Using PET-OMat-S in UPET, we calculated the maximum zone-centre phonon frequency without LO shift of one candidate at a time, looking among 10 crystals that contain silver for a value of 143.9 cm⁻¹ within 8.0 cm⁻¹. The mean nearest-neighbour distance of each candidate was already known from earlier calculations and is listed below.

| candidate | mean nearest-neighbour distance (Å) |
|---|---|
| AgCl (wurtzite) | 2.6131 |
| SmAgO3 (cubic perovskite) | 2.1947 |
| AlAgTeSe (Cc) | 2.5520 |
| Al3Cu2Ag (Fmm2) | 2.5363 |
| Ca2AgAuSb4 (P-4m2) | 3.0505 |
| Cd2AgAuAs2 (R3m) | 2.7882 |
| TaCoAgRu (Pmmm) | 2.6789 |
| Ag2AuSb (P3m1) | 2.9364 |
| AlAgPtRu (F-43m) | 2.6997 |
| InCo3AgBi (P-6m2) | 2.6078 |

Earlier data on crystals that contain silver showed a larger mean nearest-neighbour distance mostly paired with a lower maximum zone-centre phonon frequency without LO shift. The next candidate was chosen with this in mind. For the first candidate, AgCl, the calculation gave 190.0 cm⁻¹. Being too high, the result led to the choice of TaCoAgRu, a crystal with a larger mean nearest-neighbour distance of 2.6789 Å, which yielded 243.0 cm⁻¹. The result for TaCoAgRu moved away from the target, against the rule of thumb, so mean nearest-neighbour distance was not all that counted. The search went on. Since the last result was too high, a candidate with a larger mean nearest-neighbour distance was taken. For AlAgPtRu (2.6997 Å), 240.1 cm⁻¹ was obtained. Since the last result was too high, a candidate with a larger mean nearest-neighbour distance was taken. For Cd2AgAuAs2 (2.7882 Å), 139.1 cm⁻¹ was obtained. The result was within the tolerance of the target, which identified this crystal as the one sought.